# Search over biaxial strain in the (001) plane for a specified mean nearest-neighbour distance of ZrHfVN3 (Imm2)

This memo sets out a search for the biaxial strain in the (001) plane giving ZrHfVN3 (Imm2) a mean nearest-neighbour distance of 2.167 Å within 0.001 Å, using SevenNet-l3i5 calculations in SevenNet. For this study, calculations are possible at -2, -1, 0, +1 and +2 % and at no other setting.

The first run, at 0 %, gives 2.165 Å. Because stretching a crystal usually moves its atoms apart, a value that is too low points towards +1 %. That setting is run next and yields 2.168 Å. The result is within tolerance of the target of 2.167 Å, and the search closes here. By interpolation between the runs, the value would be exactly 2.167 Å at roughly +0.67 %.